Among 11 crystals that contain phosphorus, I searched for one with an elastic constant C33 of 131 GPa, to within 7 GPa, calculating candidates one by one with PBEsol in the unnamed code.

From earlier calculations I already have the volume per atom for every candidate, listed below.

```json
[
  {"candidate": "Al5Sb3P2 (R3m)", "volume per atom (Å³)": 25.5},
  {"candidate": "Rb4CdAsP (R3m)", "volume per atom (Å³)": 40.4},
  {"candidate": "B3SbAsP (P3m1)", "volume per atom (Å³)": 14.3},
  {"candidate": "Be2SiSnP4 (I-4)", "volume per atom (Å³)": 17.9},
  {"candidate": "MgZr2P3Cl (P4/mmm)", "volume per atom (Å³)": 20.0},
  {"candidate": "GaBP2 (R3m)", "volume per atom (Å³)": 15.6},
  {"candidate": "Ga3In2As2P3 (R3m)", "volume per atom (Å³)": 23.2},
  {"candidate": "Al2PN (P3m1)", "volume per atom (Å³)": 14.9},
  {"candidate": "Ga5Sb3P2 (R3m)", "volume per atom (Å³)": 25.1},
  {"candidate": "SrPdP (P6_3/mmc)", "volume per atom (Å³)": 21.4},
  {"candidate": "Al2Ga3SbP4 (R3m)", "volume per atom (Å³)": 21.8}
]
```

Earlier results for crystals that contain phosphorus show that those with a larger volume per atom mostly have a lower elastic constant C33. I use this to guide the choice.

For Ga3In2As2P3, the first candidate, I get 142 GPa. That is too high, so I take a crystal with a larger volume per atom: Ga5Sb3P2, with 25.1 Å³. It gives 127 GPa. This is the crystal I was looking for.